## Dependence of the lattice parameter b of TiSi (Pnma) on the pressure

This section determines the pressure that brings the lattice parameter b of TiSi (Pnma) to 3.58 Å, to within 0.01 Å, using PBE as implemented in Quantum ESPRESSO. Calculations are available only at the settings 0, 5, 10 and 20 GPa.

The search begins at 0 GPa, where the result is 3.65 Å. The value so far is too high. Since pressure usually shortens the lattice parameters, the next run used 10 GPa, which gave 3.58 Å. The result falls within the tolerance, which ends the search after two runs.